### The strain along [001] under uniaxial stress that gives Ba2ZrPbO6 (P4/mmm) a chosen density

The question here is at which strain along [001] under uniaxial stress the density of Ba2ZrPbO6 (P4/mmm) reaches 7.53 g/cm³, within 0.01 g/cm³. It is answered with PET-OMAD-S+D3(BJ) calculations in UPET 0.3.1. For this question the available runs cover -3, -1.5, 0, +1.5 and +3 % only.

The first run, at 0 %, gives 7.47 g/cm³. Given that stretching a crystal usually lowers its density, a result that is too low calls for a move toward -3 %. The run there gives 7.60 g/cm³.

A straight line through the last two runs reaches the target at about -1.4 %. The nearest available setting is -1.5 %, which gives 7.53 g/cm³. With this the result falls inside the tolerance, so no further runs are needed.